At which biaxial strain in the (0001) plane does Ge3SnBr8 (P-6m2) reach a minimum direct gap of 2.130 eV, within 0.020 eV? This is answered with rev-vdW-DF2 calculations in Quantum ESPRESSO. Only the settings -4.5, -3, -1.5 and 0 % are available for calculation.

The search starts at 0 %, which gives 2.228 eV. A value that is too high at the end of the range leaves only one direction open. This was the case for the first run. The next run used -1.5 %. The calculation gave 2.122 eV. The target is met within the tolerance. The search ends with this run. Interpolating between the runs, the exact target of 2.130 eV lies at about -1.39 %.